At which strain along [100] under uniaxial stress does the volume per atom of PdPtSi2 (Pmn2_1) come to 14.86 Å³, within 0.01 Å³? We answer this with PBEsol runs in GPAW. We can run the calculations only at -1.2, 0, +1.2 and +2.4 %.

Starting point 0 %. Result: 14.77 Å³. The value so far is too low. Since stretching a crystal usually gives it more volume, the next run moves to +1.2 %, which gives 14.82 Å³. Drawing a straight line through the last two points puts the target near +2.2 %. At +2.4 %, the nearest option, we obtain 14.86 Å³. The result falls within the tolerance, and the search ends.